# Searching crystals that contain lithium for a target band gap

Which of the 15 crystals that contain lithium reaches a band gap of 9.260 eV, within 0.200 eV, follows from calculations with r2SCAN+D3(BJ) in GPAW 26.7.0, run for one candidate at a time.

Earlier calculations give the mean nearest-neighbour distance of each candidate, as the following table lists.

| candidate | structure | mean nearest-neighbour distance (Å) |
|---|---|---|
| Li3Bi | Fm-3m | 2.873 |
| Na3LiCl4 | P-43m | 2.487 |
| LiAlC | half-Heusler | 2.117 |
| LiHg | CsCl type | 2.837 |
| Li2S | rutile | 2.335 |
| LiHF2 | R-3m | 1.354 |
| NaLi2Sb | Heusler | 2.915 |
| LiZnAs | half-Heusler | 2.538 |
| LiCuBr2 | P-4m2 | 2.492 |
| CsLiS | P4/nmm | 2.849 |
| Li3Ga2 | R-3m | 2.638 |
| Li3As | Fm-3m | 2.620 |
| RbLiSe | P4/nmm | 2.910 |
| LiMg | CsCl type | 2.944 |
| LiBeSb | P6_3/mmc | 2.597 |

The search relies on a trend from earlier results for crystals that contain lithium: where the mean nearest-neighbour distance is larger, the band gap is mostly smaller.

The search starts with Li2S, whose band gap comes out at 3.172 eV.

Since the value lies below the target, the search picks LiHF2, whose mean nearest-neighbour distance of 1.354 Å is smaller. It gives 9.133 eV.

This crystal meets the target of 9.260 eV, so no further candidate follows.